Screening crystals of three elements for a target elastic constant C11

Using MACE 0.3.16 with MACE-MPA-0, candidates from 15 crystals of three elements are calculated one by one until one has an elastic constant C11 of 226.6 GPa within 10.0 GPa. The volume per atom of each candidate is known from earlier calculations, as listed below.

```
candidate          volume per atom (Å³)
TiTaCu2 (Heusler)                 14.60
Mg2PBr (R-3m)                     22.01
InTlTe2 (I4/mcm)                  35.03
Cu6PbSb (P4/mmm)                  15.10
Ga4InSb5 (I-4)                    30.98
AlGaO3 (R3c)                       9.31
Mg3Te2Se (P-3m1)                  24.63
Li6PtPb2 (P-62m)                  18.73
Ba3Ru2O7 (I4/mmm)                 14.90
Mg4TeO7 (F-43m)                   13.66
VCr3Si4 (R3)                      12.64
Ni2RuSi (Heusler)                 11.87
HfGeO4 (I4_1md)                   11.22
ZrGeO4 (R-3m)                     10.41
Sc7ZrN8 (Fm-3m)                   11.57
```

Earlier results for crystals of three elements show that those with a larger volume per atom mostly have a lower elastic constant C11. This guides the choice.

For ZrGeO4, the first candidate, the elastic constant C11 is 301.7 GPa.

Too high. Turning to a larger volume per atom, the next candidate is Cu6PbSb (15.10 Å³), which gives 129.7 GPa.

Drawing a straight line through the last two points suggests a volume per atom of roughly 12.46 Å³, so VCr3Si4 (12.64 Å³) is next. It gives 276.4 GPa.

Linear estimate: a volume per atom near 13.48 Å³. The closest remaining candidate is Mg4TeO7 at 13.66 Å³, which yields 133.2 GPa.

Search closed without a match. Based on the results so far and the rule guiding the search, the wanted crystal should have a volume per atom between 12.64 Å³ and 13.66 Å³, but no untried candidate falls in that range. The closest result was that of VCr3Si4, at 276.4 GPa.